## Screening crystals of two elements by effective hole mass

There are 15 candidates, all crystals of two elements. The goal is an effective hole mass of 1.0 mₑ, with a tolerance of 0.1 mₑ. Calculations use rev-vdW-DF2 in CP2K 2026.2, one crystal at a time.

The table lists the band gap for each candidate. The values come from earlier calculations.

```
candidate    structure  band gap (eV)
SiSn       zinc blende            0.5
SiS2             I-42d            2.8
SiSe2           C222_1            1.7
Si3Ge7             R3m            0.3
InCl            I4/mmm            1.6
CO2           P4_12_12            6.5
NaN3              C2/m            4.0
MoO3              Pnma            1.7
B2Te5             I4/m            0.7
SiO2          I4_1/amd            5.8
SiGe2             Imma            0.4
InP        zinc blende            0.3
RbI          rock salt            3.6
Si2Sn             Imm2            0.3
BrF3            Cmc2_1            1.9
```

For crystals of two elements, band gap and effective hole mass tend to rise together. Earlier results show a larger band gap mostly paired with a larger effective hole mass. This steers the choice. The search starts with SiGe2. The result is 0.1 mₑ. The result falls short of the target. So the search moves to a larger band gap, picking SiS2 (2.8 eV). The result is 1.0 mₑ. This is the crystal sought. The search ends after two runs.